**Which pressure gives the wanted lattice parameter a for ZnPbTe2 (R-3m)**

The question was which pressure brings the lattice parameter a of ZnPbTe2 (R-3m) to 4.2135 Å, give or take 0.0020 Å. I answered it with PBEsol runs in GPAW. We can only run it at 0, 0.5, 1 and 1.5 GPa.

First I tried 1.5 GPa. The result was 4.1859 Å.

The value so far is too low. We know that pressure usually shortens the lattice parameters. So I tried 0.5 GPa next. It gives 4.2126 Å. This lies within the tolerance of the target. The search took two runs.